# Ba2ZrTiSe6 (P-3m1): pressure required for a given lattice parameter a

Task: find the pressure at which the lattice parameter a of Ba2ZrTiSe6 (P-3m1) reaches 6.989 Å, within 0.010 Å. Calculations use PBEsol in VASP. The search is confined to 0, 1.5, 3 and 4.5 GPa, since runs are possible at these settings only.

The first run, at 0 GPa, gives 7.017 Å. The result so far is too high, and pressure usually shortens the lattice parameters. On that basis the search continues with 1.5 GPa, which returns 6.945 Å. No available setting meets the target. Settings 0 GPa and 1.5 GPa are adjacent and bracket 6.989 Å, yet both miss it by more than the tolerance. Closest result: 0 GPa, with 7.017 Å. A straight line between the two results crosses the target near 0.6 GPa.